The pressure is sought at which GaN (wurtzite) has a lattice parameter a of 3.1678 Å, within 0.0040 Å, using calculations with MACE-MPA-0 in MACE 0.3.16. Runs could be performed at 0, 3, 6, 9 and 12 GPa and at no other settings.

Starting at 0 GPa, the result is 3.2048 Å.

The value so far is too high. Since pressure usually shortens the lattice parameters, the next setting is 3 GPa, which gives 3.1850 Å.

Drawn through the last two runs, a straight line meets the target at about 5.6 GPa. The next run is at 6 GPa, the nearest setting, and gives 3.1667 Å.

This is close enough to the target, and three runs suffice.

The runs described above are listed below in the order in which they were made.

<table>
<tr><th>pressure (GPa)</th><th>a (Å)</th></tr>
<tr><td>0</td><td>3.2048</td></tr>
<tr><td>3</td><td>3.1850</td></tr>
<tr><td>6</td><td>3.1667</td></tr>
</table>